The task is to identify which of 10 crystals that contain lithium has a band gap of 3.74 eV, within 0.10 eV. The band gap is calculated with PBEsol in Quantum ESPRESSO, one candidate at a time.

Values of the mean nearest-neighbour distance from earlier calculations are listed below for all candidates.

\begin{tabular}{lrr}
\hline
candidate & structure & mean nearest-neighbour distance (Å) \\
\hline
LiAuTe & P6\_3/mmc & 2.86 \\
Li4Ta3NbO12 & R3 & 1.94 \\
Li2GeO3 & Cmc2\_1 & 1.81 \\
Li2VSbO6 & R-3 & 1.90 \\
LiZnAl & P4mm & 2.73 \\
Li2AgAu & Heusler & 2.66 \\
LiSnS3 & P4mm & 2.48 \\
Li2TaPO6 & R3 & 1.79 \\
LiZn3SbO6 & R-3c & 1.98 \\
Li3As & P6\_3/mmc & 2.53 \\
\hline
\end{tabular}

Earlier results for crystals that contain lithium show that those with a larger mean nearest-neighbour distance mostly have a smaller band gap. This guides the choice of candidates.

1. Starting with LiSnS3, one obtains a band gap of 0.00 eV.
2. Since the result is too low, the search moves to a smaller mean nearest-neighbour distance. The candidate Li2TaPO6, whose mean nearest-neighbour distance is 1.79 Å, gives 3.70 eV.

This result matches the target within the tolerance, so the crystal is the one being looked for. The search required two runs.